Which of these 11 crystals of space group P3m1 that contain phosphorus comes to a c-axis lattice thermal conductivity at 300 K of 5 W/(m K), within 1 W/(m K)? Each is calculated in turn with PET-OMAD-S using UPET. Previous calculations supply the following values of transverse speed of sound:

| candidate | transverse speed of sound (km/s) |
|---|---|
| Ga6Sb2AsP3 | 2.65 |
| Al2GaP3 | 3.83 |
| Al6Sb2AsP3 | 3.10 |
| Ga2In4As3P3 | 2.41 |
| Ga3SbP2 | 2.72 |
| AlIn3P4 | 2.73 |
| In6Sb2AsP3 | 2.07 |
| Al6SbAs4P | 2.99 |
| In6SbAs4P | 1.86 |
| Al2Ga4As3P3 | 3.06 |
| GaAlP2 | 3.62 |

Previous work on crystals of space group P3m1 that contain phosphorus shows that their transverse speeds of sound and c-axis lattice thermal conductivities at 300 K mostly increase together, which guides the selection.

The calculation for Ga2In4As3P3, the first candidate, gives 11 W/(m K). The last value is too high. A lower transverse speed of sound points to In6Sb2AsP3, at 2.07 km/s, which gives 4 W/(m K). This crystal is therefore the one sought, and the search ends after two runs.